### Searching films with (010) faces that contain arsenic for a target surface energy

For 11 films with (010) faces that contain arsenic, r2SCAN calculations in VASP determine the surface energy one crystal at a time until one matches 0.46 J/m² within 0.02 J/m².

The table below shows the mean nearest-neighbour distance of each candidate, as found in earlier calculations.

| candidate | crystal structure | film | mean nearest-neighbour distance (Å) |
|---|---|---|---|
| Al2InSb2As(010) | Cm | 4.4 Å | 2.52 |
| Ga6As5P(010) | Cm | 17.9 Å | 2.41 |
| Al2InBi2As(010) | Cm | 4.5 Å | 2.55 |
| Al4SbAs3(010) | Cm | 10.3 Å | 2.46 |
| Ga2InAsP2(010) | Cm | 6.0 Å | 2.39 |
| GaIn2SbAs2(010) | Cm | 6.4 Å | 2.56 |
| Tl3AsSe2S(010) | Cm | 14.4 Å | 2.63 |
| In4AsP3(010) | Cm | 10.5 Å | 2.54 |
| Al2GaAs2P(010) | Imm2 | 17.8 Å | 2.39 |
| Al3As2P(010) | Imm2 | 11.9 Å | 2.39 |
| AlIn2AsP2(010) | Cm | 6.2 Å | 2.43 |

Among films with (010) faces that contain arsenic, a larger mean nearest-neighbour distance mostly goes with a lower surface energy, according to earlier results. The search uses this to pick candidates.

The search begins with Al2GaAs2P(010), which gives 0.89 J/m². Since the value is too high, we move to a larger mean nearest-neighbour distance and calculate GaIn2SbAs2(010) (2.56 Å), which yields 0.55 J/m². The result exceeds the target. We pick Tl3AsSe2S(010), with a larger mean nearest-neighbour distance of 2.63 Å, and obtain 0.23 J/m². After three runs, the search stops with no crystal found. The results and the search rule place the mean nearest-neighbour distance of the wanted crystal between 2.56 Å and 2.63 Å. No untried candidate lies in this interval. The nearest value comes from GaIn2SbAs2(010), with 0.55 J/m².